Tuning the band gap of Ba2ZrSnO6 (Fm-3m) by strain along [111] under uniaxial stress

At what strain along [111] under uniaxial stress does Ba2ZrSnO6 (Fm-3m) have a band gap of 3.648 eV, to within 0.008 eV? I find out with calculations in Quantum ESPRESSO, using PBE. Calculations can be done at -1.5, -0.75, 0, +0.75 and +1.5 % and at no other settings.

The run at 0 % comes first and gives 3.746 eV. That is too high, and one run does not show which way to go, so I make a second run at −0.75 %. It gives 3.778 eV. The linear estimate through the last two points is +2.30 %. Taking the nearest available setting, +1.5 %, I obtain 3.644 eV. The result falls inside the tolerance, and I stop the search at this point.